# Adjustment of strain along [110] under uniaxial stress to set the volume per atom of AlGaW6 (Pm-3)

The aim was to find the strain along [110] under uniaxial stress at which the volume per atom of AlGaW6 (Pm-3) reached 15.058 Å³, within 0.020 Å³. This was answered with PBEsol calculations in VASP. Only the settings -2.4, -1.2, 0, +1.2 and +2.4 % were available for the runs.

The search began at +1.2 %, which gave 15.279 Å³. So far the value had been too high. It is known that stretching a crystal usually gives it more volume. On that basis -1.2 % was chosen next, and it gave 15.127 Å³. The last two runs, joined by a straight line, met the target near -2.3 %. The next run used -2.4 %, as near as was available, and gave 15.053 Å³. The value lay within the tolerance, which ended the search.